The question: at which pressure does the lattice parameter c of WSnSe2S2 (P2/m) reach 6.756 Å, within 0.003 Å? Calculations with rev-vdW-DF2 in VASP answer it. Only the settings 0, 1, 2 and 4 GPa are open to us.

At 0 GPa, the first run yields 6.786 Å. At this point the value is too high. A known fact helps here: pressure usually shortens the lattice parameters. It points the search toward 2 GPa. The value for 2 GPa is 6.755 Å. The target was 6.756 Å. This result lies within the tolerance, so we stop after two runs. To hit exactly 6.756 Å, interpolation suggests a setting of about 1.94 GPa.